Target ionisation energy: candidates among films that contain gallium

Which of 15 films that contain gallium has an ionisation energy of 7.255 eV, within 0.100 eV? We calculate the ionisation energy one candidate at a time with LDA in GPAW 26.7.0. Structures used here come from earlier relaxations with PBE.

Earlier calculations already provide the band gap for every candidate, listed here.

```json
[
  {"candidate": "GaAlN2(11-20)", "crystal structure": "P3m1", "film": "4.8 Å", "band gap (eV)": 1.498},
  {"candidate": "AlGaWO6(100)", "crystal structure": "P-42_1m", "film": "9.2 Å", "band gap (eV)": 1.302},
  {"candidate": "NbGaO4(100)", "crystal structure": "Cmmm", "film": "13.1 Å", "band gap (eV)": 1.103},
  {"candidate": "ScAlGaN3(010)", "crystal structure": "Imm2", "film": "6.6 Å", "band gap (eV)": 1.816},
  {"candidate": "Ga2O3(0001)", "crystal structure": "R-3c", "film": "9.1 Å", "band gap (eV)": 2.563},
  {"candidate": "AlGa2As2P(010)", "crystal structure": "Imm2", "film": "18.0 Å", "band gap (eV)": 0.926},
  {"candidate": "Al2GaP3(100)", "crystal structure": "I-4m2", "film": "3.9 Å", "band gap (eV)": 2.145},
  {"candidate": "AlGaInAs3(11-20)", "crystal structure": "P3m1", "film": "6.2 Å", "band gap (eV)": 0.455},
  {"candidate": "Al2Ga3As3P2(100)", "crystal structure": "Imm2", "film": "6.0 Å", "band gap (eV)": 0.399},
  {"candidate": "AlGa2P3(11-20)", "crystal structure": "P3m1", "film": "7.8 Å", "band gap (eV)": 1.247},
  {"candidate": "AlGaAsN(11-20)", "crystal structure": "P3m1", "film": "5.3 Å", "band gap (eV)": 0.750},
  {"candidate": "AlGaPN(11-20)", "crystal structure": "P3m1", "film": "10.6 Å", "band gap (eV)": 0.328},
  {"candidate": "GaAs(110)", "crystal structure": "–", "film": "10 Å, As at the surface", "band gap (eV)": 0.791},
  {"candidate": "Ga3BiAs2(100)", "crystal structure": "I-4m2", "film": "8.5 Å", "band gap (eV)": 0.188},
  {"candidate": "AlGa4P5(010)", "crystal structure": "Imm2", "film": "9.7 Å", "band gap (eV)": 0.960}
]
```

Candidates are chosen using a trend seen in earlier results for films that contain gallium. Those with a larger band gap mostly show a higher ionisation energy.

The calculation for AlGa2As2P(010), the first candidate, yields an ionisation energy of 5.237 eV. Since the value is below the target, we turn to Al2GaP3(100), with a larger band gap of 2.145 eV. It returns 6.080 eV. Too low. The next choice is Ga2O3(0001), whose band gap of 2.563 eV is larger, and its result is 7.210 eV. The result is close enough to 7.255 eV, and this crystal completes the search.